The question here is the biaxial strain in the (0001) plane at which the volume per atom of GaBP2 (P3m1) comes to 15.577 Å³, within 0.040 Å³. It is answered by calculations with LDA in CP2K 2026.2. Calculations can be done at -1, 0, +1 and +2 % and at no other setting.

A first calculation at 0 % yields 15.298 Å³.

It is known that stretching a crystal usually gives it more volume. With the current value too low, the search continues at +2 %, which yields 15.837 Å³.

By a linear estimate from the last two runs, the target lies at about +1.0 %. The next run is at +1 %, the nearest available setting, and gives 15.566 Å³.

This agrees with 15.577 Å³ to within the tolerance, and the search is complete.